# A crystal with a target surface energy among films with (10-11) faces

The target is a surface energy of 1.04 J/m², within 0.04 J/m², among 12 films with (10-11) faces. Each candidate's surface energy is calculated in turn with PBEsol in VASP 6.6.1.

Previous calculations provide the mean nearest-neighbour distance for all candidates, as follows:

| candidate | crystal structure | film | mean nearest-neighbour distance (Å) |
|---|---|---|---|
| LaCu2(10-11) | P6/mmm | 5.3 Å | 2.547 |
| Te(10-11) | P3_221 | 5.3 Å | 2.775 |
| PdIr(10-11) | R-3m | 9.4 Å | 2.645 |
| SrCd2As2(10-11) | P-3m1 | 3.4 Å | 2.739 |
| NaNbO3(10-11) | R-3 | 13.3 Å | 1.965 |
| Ga2O3(10-11) | R-3c | 8.3 Å | 1.849 |
| Bi(10-11) | R-3m | 14.8 Å | 3.085 |
| La2O3(10-11) | P-3m1 | 11.8 Å | 2.275 |
| Hf3Sb2S3(10-11) | P-62m | 10.0 Å | 2.575 |
| MgAl2(10-11) | P-3m1 | 10.1 Å | 2.833 |
| AlAg4(10-11) | R-3m | 5.0 Å | 2.678 |
| CaSi2(10-11) | R-3m | 19.4 Å | 2.589 |

Earlier results for films with (10-11) faces show that those with a larger mean nearest-neighbour distance mostly have a lower surface energy. I used this to choose the candidates. I started with Bi(10-11). Its surface energy comes out as 0.36 J/m². Too low. I moved to a smaller mean nearest-neighbour distance with PdIr(10-11) (2.645 Å), which gives 2.33 J/m². A straight line through the last two results puts the target at a mean nearest-neighbour distance of about 2.933 Å. Of those left, MgAl2(10-11) comes nearest (2.833 Å), and it gives 0.81 J/m². The linear estimate from the last two results is a mean nearest-neighbour distance of about 2.805 Å. The closest remaining candidate is Te(10-11), at 2.775 Å, giving 0.37 J/m². Against the rule of thumb, Te(10-11) moved the value away from the target. The mean nearest-neighbour distance evidently does not decide alone. I continued from there. Since the value is too low, the next choice is AlAg4(10-11), whose mean nearest-neighbour distance is smaller at 2.678 Å. The result is 1.07 J/m². So this crystal is the one that was wanted, and no further candidates need to be checked.